Searching among indium-doped crystals for a set value of substitution energy

We look for a crystal among 11 indium-doped crystals whose substitution energy is 0.35 eV, to within 0.07 eV. Each candidate is calculated in turn, using PBEsol in VASP.

Earlier calculations provide one distance to the site's neighbours per candidate. The table lists these values.

```
candidate,crystal structure,defect,mean distance to neighbours (Å)
YSc5N6,P2/m,"In-doped, cell of 24 atoms",2.312
ZnS,P6_3mc,"In-doped, cell of 32 atoms",2.566
AlGaAu,I-4m2,"In-doped, +4.5% biaxial strain in the (001) plane, cell of 24 atoms",2.941
LaAu2Si2,I4/mmm,"In-doped, −1% biaxial strain in the (001) plane, cell of 25 atoms",2.690
Ge3TeSeS,P3m1,"In-doped, cell of 24 atoms",2.854
Cd2HgTe3,Pm,"In-doped, cell of 24 atoms",2.860
YZnGaO4,R3m,"In-doped, cell of 28 atoms",2.135
AlGaAsP,R3m,"In-doped, cell of 28 atoms",2.558
Mg2ZnCdO4,Amm2,"In-doped, cell of 32 atoms",2.107
ZnCd3Se4,P-43m,"In-doped, cell of 32 atoms",2.649
MgAl2,I4_1/amd,"In-doped, +1.5% biaxial strain in the (001) plane, cell of 24 atoms",2.828
```

Earlier results indicate a rule for indium-doped crystals. Those with a larger distance to the site's neighbours mostly show a lower substitution energy. The search relies on this rule. First, In-doped LaAu2Si2 is calculated. The result is 0.69 eV. This is too high. A crystal with a larger distance to the site's neighbours is next: In-doped MgAl2, with 2.828 Å. It gives 0.31 eV. The tolerance is met by this crystal. The search took two runs in total.